**Finding the pressure at which CuAg2Sn (Pmn2_1) reaches a target volume per atom**

Task: find the pressure that gave CuAg2Sn (Pmn2_1) a volume per atom of 14.868 Å³, to within 0.100 Å³. The calculations were done with PBEsol in SIESTA. Calculations were limited to the settings 0, 5, 10, 15 and 20 GPa.

A first run was made at 0 GPa. It gave 16.956 Å³. At this stage the value was too high. It is known that pressure lowers the volume per atom. The search therefore continued with 10 GPa, and the result was 15.751 Å³. Drawing a straight line through the last two results, we estimated the target at about 17.3 GPa. We ran at 15 GPa, the nearest available setting, and obtained 15.300 Å³. Treating the last two results as lying on a straight line gave an estimate of about 19.8 GPa, so the next run was made at 20 GPa, yielding 14.920 Å³. With the result inside the tolerance around the target of 14.868 Å³, the search finished after four runs.

All runs from this exercise are collected in the following table in the order in which they were made.

```
pressure (GPa)  volume per atom (Å³)
0                             16.956
10                            15.751
15                            15.300
20                            14.920
```